In this example, the question is which of 11 crystals that contain titanium has a formation energy of -1.58 eV/atom, within 0.06 eV/atom. We calculate the formation energy for one candidate at a time, using PBEsol in SIESTA 5.4.2.

Before we start, let's look at the mean nearest-neighbour distance of each candidate, as found in earlier calculations.

\begin{tabular}{lrr}
\hline
candidate & structure & mean nearest-neighbour distance (Å) \\
\hline
TiTaSiGe & Pm & 2.5315 \\
TiTa2NbC4 & C2/m & 2.1938 \\
Ti2TaAg3 & P4/mmm & 2.7786 \\
Ti2N & R-3m & 2.0630 \\
TiTaRu2 & P4/mmm & 2.6684 \\
HfTi2Ni3Sn3 & Imm2 & 2.5414 \\
TiZn2Ni & Heusler & 2.5552 \\
TiGe & R-3m & 2.7348 \\
TiCo2NiSi2 & Pmn2\_1 & 2.3157 \\
Ti2Si3C5 & R3m & 1.9308 \\
TiNbO4 & Cmmm & 1.9807 \\
\hline
\end{tabular}

For crystals that contain titanium, earlier results show a common pattern: when the mean nearest-neighbour distance is larger, the formation energy is mostly higher as well. Let's use that to pick candidates.

As a first try, TiNbO4 gives -2.97 eV/atom.

That falls short, so the next candidate is TiTaSiGe, with a larger mean nearest-neighbour distance of 2.5315 Å. Its result is -0.52 eV/atom.

Next, we draw a straight line through the last two results. It meets the target near a mean nearest-neighbour distance of 2.2932 Å, so we take TiCo2NiSi2, the closest remaining candidate at 2.3157 Å, and get -0.68 eV/atom.

The value lies above the target. A crystal with a smaller mean nearest-neighbour distance is therefore next: Ti2N, whose mean nearest-neighbour distance is 2.0630 Å. It gives -1.58 eV/atom.

This is the crystal we were looking for, so the search is finished.